The aim was to find, among 14 crystals that contain aluminium, a crystal whose volume per atom equals 23.93 Å³ to within 0.60 Å³. Each candidate was calculated in turn using rSCAN in VASP 6.6.1. The following table gives the known mean atomic mass of each candidate.

| candidate | structure | mean atomic mass (u) |
|---|---|---|
| TaAl3 | I4/mmm | 65 |
| AlBSbAs | P3m1 | 59 |
| InAlSb2 | P3m1 | 96 |
| AlIn3 | Cu3Au type | 93 |
| Sc2AlN3 | P-3m1 | 26 |
| AlP | zinc blende | 29 |
| AlIn3O4 | Amm2 | 54 |
| AlGa2P3 | Imm2 | 43 |
| AlCuIrRu | P4mm | 96 |
| AlAs | NiAs type | 51 |
| Al3InAs4 | R3m | 62 |
| LaAlO3 | cubic perovskite | 43 |
| TaAlSn2O6 | P4/mmm | 54 |
| MgAl2O4 | spinel | 20 |

Earlier data for crystals that contain aluminium suggest that the mean atomic mass and the volume per atom vary together: where the mean atomic mass is higher, the volume per atom is mostly larger as well. The choice of candidates followed this pattern. TaAl3 was calculated first, with a volume per atom of 15.62 Å³. To raise the value, a candidate with a higher mean atomic mass was selected. InAlSb2, with 96 u, gave 32.27 Å³. Since the value was too high, AlIn3 was calculated next, its mean atomic mass of 93 u being lower. The result was 24.12 Å³. This crystal thus satisfies the target of 23.93 Å³ and concludes the search.